The aim is to find the share of Se replaced by S that brings the lattice parameter c of TlSe (I4/mcm) to 6.9518 Å within 0.0090 Å, using rev-vdW-DF2 calculations performed in CP2K 2026.2. The available runs are restricted to the settings 0, 25, 50, 75 and 100 %.

Starting at 25 %, the calculation returns 7.0960 Å. The result lies above the target. To establish the direction, a second calculation is carried out at 75 %, which yields 7.0032 Å.

Since the last step did not go far enough, the setting is advanced to 100 %, which yields 6.9551 Å. The result agrees with the target of 6.9518 Å within the tolerance, so no further run is needed.